## Screening crystals of space group P3m1 for a chosen minimum direct gap

Which of these 16 crystals of space group P3m1 has a minimum direct gap of 0.59 eV? We accept anything within 0.10 eV and check candidates one by one with HSE06 calculations in VASP. We took the structures as relaxed with PBE and did not relax them again.

We don't have to calculate the mean atomic mass. It is already known for all candidates:

```
candidate    mean atomic mass (u)
MgZnSe2                      61.9
Cd2SeS                       84.0
Li3LaSbP                     52.1
ZnHg2SeS2                   101.6
SiGe15                       69.8
Zn5HgTe4Se2                  99.7
Na2Li2TeSe3                  53.0
AlBPN                        20.7
Mg3ZnO4                      25.3
Cd3HgSeS3                    89.1
YAl2GaN4                     33.6
MgHgAsBr                     94.9
CdHg2Se3                    125.1
ZrHfSnO6                     53.8
MgZn3Se4                     67.0
MgZn2O3                      33.8
```

For crystals of space group P3m1, earlier results suggest that a higher mean atomic mass mostly goes with a smaller minimum direct gap. That tells us which candidate to try.

We start with MgZn3Se4, and its minimum direct gap comes out as 2.46 eV.

The result exceeds the target. The next choice, ZnHg2SeS2, has a higher mean atomic mass of 101.6 u and gives 0.44 eV.

A straight line through the last two results puts the target at a mean atomic mass of about 99.0 u. Of the crystals left, Zn5HgTe4Se2 comes closest with 99.7 u, and it gives 0.52 eV.

That matches the target of 0.59 eV, and we can stop after three runs.